Here is our question. Which of 10 point defects in crystals that contain sulfur has a change in volume per atom of 1.3 %, within 0.2 %? We calculate the change in volume per atom for one candidate at a time, using r2SCAN+D3(BJ) in the unnamed plane-wave code.

Here is a table of the distance to the site's neighbours for all candidates. The values come from earlier calculations.

| candidate | crystal structure | defect | mean distance to neighbours (Å) |
|---|---|---|---|
| SnSeS | P2/m | Te-doped, cell of 24 atoms | 2.8662 |
| GeSeS | P-3m1 | 7.14% In | 2.6730 |
| Hf2TeSe2S | P3m1 | 25% I | 2.9254 |
| PtTeS | P-3m1 | Cl-doped, cell of 24 atoms | 2.6369 |
| Zn2In2S5 | R3m | Se-doped, cell of 36 atoms | 2.3323 |
| HfSn2SeS5 | P3m1 | P-doped, cell of 36 atoms | 2.6146 |
| CdCu2SiS4 | Pmn2_1 | Ge-doped, cell of 32 atoms | 2.2312 |
| TaMo3S8 | P-6m2 | 12.5% N | 2.0347 |
| HfSnSe2S2 | P3m1 | N-doped, cell of 24 atoms | 2.0598 |
| HfS3 | P2_1/m | I-doped, cell of 32 atoms | 2.8927 |

Earlier work on point defects in crystals that contain sulfur gives us a hint. If the distance to the site's neighbours is larger, the change in volume per atom is mostly larger as well. We follow this hint when choosing.

Let us begin with Te-doped SnSeS. Its change in volume per atom is 2.0 %. The target is lower than this. We move to a crystal with a smaller distance to the site's neighbours. That is GeSeS with 7.14% In, at 2.6730 Å. The result is 1.2 %. That is a match. The crystal meets the target of 1.3 %, and the search ends after two runs.